Target: a band gap of 0.39 eV, within 0.08 eV, among 9 crystals that contain tellurium. Method: PBE in SIESTA 5.4.2, one candidate per run.

The table below summarises the volume per atom for each candidate, taken from earlier calculations.

<table>
<tr><th>candidate</th><th>structure</th><th>volume per atom (Å³)</th></tr>
<tr><td>Zn2TeSe</td><td>R-3m</td><td>22.0</td></tr>
<tr><td>MgTe</td><td>P6_3mc</td><td>35.0</td></tr>
<tr><td>Cd3TeSeS</td><td>Imm2</td><td>30.6</td></tr>
<tr><td>Cd4Te3S</td><td>Pm</td><td>33.0</td></tr>
<tr><td>Y3Te3N</td><td>P-62m</td><td>28.6</td></tr>
<tr><td>ZnHgTeSe</td><td>P3m1</td><td>29.5</td></tr>
<tr><td>CrTe</td><td>NiAs type</td><td>23.0</td></tr>
<tr><td>Rb2Te</td><td>antifluorite</td><td>53.0</td></tr>
<tr><td>GeTe</td><td>rock salt</td><td>27.9</td></tr>
</table>

Among crystals that contain tellurium, a larger volume per atom has mostly gone together with a larger band gap in earlier results. The search uses this as a guide.

1. The first run is for ZnHgTeSe and gives 0.00 eV.
2. Since the value is too low, the next crystal should have a larger volume per atom. The choice is Cd4Te3S, at 33.0 Å³, and it yields 0.43 eV.

This crystal is the one that was looked for, so the search ends here.